Exercise: find the biaxial strain in the (0001) plane for which the c-axis lattice thermal conductivity at 300 K of LiNbO2 (P6_3/mmc) equals 5.9 W/(m K) to within 0.1 W/(m K). We use PBEsol, as implemented in VASP 6.6.1. The calculations are limited to the settings -1.5, -0.75, 0, +0.75 and +1.5 %.

We begin at 0 %. The result is 5.0 W/(m K).

The result is below the target. To learn which way the value moves, we run at −1.5 %. This gives 5.8 W/(m K).

This lies within the tolerance, so we are done.